I wanted to find out which of 12 films that contain silicon had an ionisation energy of 7.2 eV, within 0.1 eV. The candidates were calculated one at a time with LDA in the unnamed plane-wave code.

Before the search, the band gap of each candidate was collected from earlier calculations:

```json
[
  {"candidate": "MgSiO3(11-20)", "crystal structure": "R-3", "film": "7.1 Å", "band gap (eV)": 3.567},
  {"candidate": "SiGe2C(11-20)", "crystal structure": "R3m", "film": "3.5 Å", "band gap (eV)": 0.712},
  {"candidate": "SiGeN2O(100)", "crystal structure": "P2_1", "film": "14.3 Å", "band gap (eV)": 3.127},
  {"candidate": "SiGe(11-20)", "crystal structure": "P3m1", "film": "4.0 Å, H-capped", "band gap (eV)": 1.993},
  {"candidate": "In2SiS(11-20)", "crystal structure": "R3m", "film": "4.3 Å", "band gap (eV)": 1.333},
  {"candidate": "Si3Ge2(001)", "crystal structure": "C2/m", "film": "16.1 Å, H-capped", "band gap (eV)": 0.791},
  {"candidate": "Li2SiO3(110)", "crystal structure": "Cmc2_1", "film": "13.7 Å", "band gap (eV)": 4.474},
  {"candidate": "SiO2(101)", "crystal structure": "rutile", "film": "9.0 Å", "band gap (eV)": 3.094},
  {"candidate": "Si2Ge3Sn(11-20)", "crystal structure": "P3m1", "film": "6.0 Å, H-capped", "band gap (eV)": 1.383},
  {"candidate": "Si2Ge3C(100)", "crystal structure": "Imm2", "film": "3.6 Å", "band gap (eV)": 0.813},
  {"candidate": "Mg4SiGe(101)", "crystal structure": "P4/mmm", "film": "7.2 Å", "band gap (eV)": 0.589},
  {"candidate": "Si3GeSnC3(11-20)", "crystal structure": "P3m1", "film": "6.7 Å", "band gap (eV)": 0.376}
]
```

Since earlier results for films that contain silicon mostly paired a larger band gap with a higher ionisation energy, this was used to decide which candidate to try. The first candidate was SiGe2C(11-20), with a calculated ionisation energy of 5.0 eV. This was too low, so a crystal with a larger band gap was chosen next: SiGeN2O(100), whose band gap was 3.127 eV. It gave 7.0 eV. The last two results, joined by a straight line, pointed to a band gap of about 3.369 eV. The next candidate was therefore MgSiO3(11-20), with 3.567 eV, and it gave 6.9 eV. With MgSiO3(11-20), the value moved away from the target instead of toward it. This showed that the band gap alone did not decide the result, and the search was continued. Because the result was too low, the search turned to a larger band gap. Li2SiO3(110), with a band gap of 4.474 eV, gave 7.1 eV. This identified the crystal that had been sought, so no more candidates were checked.